At which share of In replaced by B does the refractive index of InAlN2 (Cm) come to 2.190, within 0.010? Calculations with PBEsol in VASP answer this. Runs are possible at 0, 33.3, 66.7 and 100 % and at no other setting.

At 0 %, the first calculation gives 2.468. The starting setting sat at the edge of what is available, and the value it produced is too high. That leaves only settings on one side. Running 33.3 % next gives 2.415. The value approached the target without reaching it, so the next run moves on to 100 %. It gives 2.188. That is within the accepted range of the target, so the search finishes here.